The question here is which of 11 crystals that contain germanium has a mean nearest-neighbour distance of 2.000 Å, within 0.030 Å. The mean nearest-neighbour distance is calculated one candidate at a time with PET-OMat-S in UPET.

Before the search starts, the mean atomic mass of each candidate is known. The values are given below.

```
candidate,structure,mean atomic mass (u)
NaAlGe,P4/nmm,40.9
Ge3Sn3N8,C2,49.0
ZnGeB4,Pmmm,30.2
Sc2GeTe2Se2,I-4m2,82.2
GePb2C,P6_3mc,124.8
Nb3Ru3Si2GeSn,Pm,82.9
Si2Ge7Sn,R3m,68.3
Ca2Hg3Ge,R-3m,125.8
GePb3S4,P4/mmm,102.8
Ge3SnTe4,Cm,105.9
Co2GeP,P-6m2,55.4
```

For crystals that contain germanium, previous calculations suggest that a higher mean atomic mass usually goes together with a larger mean nearest-neighbour distance. The search made use of this trend. The search starts with Nb3Ru3Si2GeSn, which gives 2.486 Å. The result lies above the target, so NaAlGe is tried next, as its mean atomic mass is lower (40.9 u). It gives 2.807 Å. The result for NaAlGe moved away from the target, against the rule of thumb, so the mean atomic mass is not all that counts. The search goes on from here. Since the result is above the target, a crystal with a lower mean atomic mass is chosen next. This is ZnGeB4, whose mean atomic mass is 30.2 u, and it gives 2.014 Å. This result is close enough to the target of 2.000 Å, so the search ends with this crystal after three runs.